This section follows a search for the pressure that gives Nb2VN3 (Immm) a mean nearest-neighbour distance of 2.1367 Å, within 0.0008 Å, the mean nearest-neighbour distance being calculated with PET-OMat-S in UPET. Only the settings 0, 1.5, 3 and 4.5 GPa are open to calculation, which means that the value in question has to be located within this fixed set.

The search opens with a run at 1.5 GPa, which gives 2.1349 Å. It is known that pressure usually brings the atoms closer together. With the current value too low, this fixes the side on which the search must continue, and the run with 0 GPa returned 2.1391 Å. With 0 GPa and 1.5 GPa adjacent among the available settings and their results lying on opposite sides of 2.1367 Å, no setting remains that could satisfy the tolerance. The nearest result, 2.1349 Å, comes from 1.5 GPa. A linear estimate between the two suggests that the target would be met at about 0.9 GPa.